This search finds the strain along [010] under uniaxial stress for which Ti3Nb5N8 (P2/m) reaches a volume per atom of 10.377 Å³, with a tolerance of 0.004 Å³. Runs use MACE-MPA-0 in MACE. Permitted settings for the runs are -3, -2, -1 and 0 %. Intermediate values are not available.

A first calculation at 0 % yields 10.400 Å³.

Stretching a crystal usually gives it more volume. As the value is too high, −1 % is the next setting to try. It gives 10.375 Å³. With this result inside the tolerance, the search ends. It took two runs.